The biaxial strain in the (0001) plane at which the density of Ti5C2N3 (R-3m) reaches 5.36 g/cm³, within 0.01 g/cm³, is sought here by calculations with MS2 in VASP. The settings considered here are restricted to -3, -2, -1 and 0 %.

An initial run is made at 0 % and results in 5.21 g/cm³.

It is known that stretching a crystal usually lowers its density. With the current value too low, the calculation was therefore repeated at -2 %, which yielded 5.36 g/cm³. The target is thus reached within the tolerance, and the search was completed after two runs.